I looked for a crystal among 9 crystals that contain magnesium with a band gap of 0.72 eV, within 0.09 eV, calculating the band gap for one candidate at a time with LDA in VASP.

For reference, the candidates and their mean nearest-neighbour distance, known from earlier calculations, are:

```
candidate	structure	mean nearest-neighbour distance (Å)
MgZnO2	Ima2	1.92
MgZn4S5	I-4m2	2.31
MgCu2SiSe3S	Cm	2.26
Cs2MgAsI	Ima2	3.03
MgZnGe2O6	R3	1.89
Mg6SiTe2C	Fm-3m	2.42
Mg3Ni3P4	P-43m	2.32
MgWPb2O6	Fm-3m	2.10
MgCdTeSe	P4/mmm	2.85
```

For crystals that contain magnesium, earlier calculations show that the band gap mostly falls as the mean nearest-neighbour distance rises: a larger mean nearest-neighbour distance usually comes with a smaller band gap. This guided my choice. Starting with MgWPb2O6, I obtain 2.29 eV. Since the result exceeds the target, the next candidate has a larger mean nearest-neighbour distance. I took MgCdTeSe (2.85 Å) and obtained 0.00 eV. The value is below the target. Moving to a smaller mean nearest-neighbour distance, I calculated Mg6SiTe2C, whose mean nearest-neighbour distance is 2.42 Å, and found 0.66 eV. That is within the tolerance of the target, and I stopped the search at this crystal.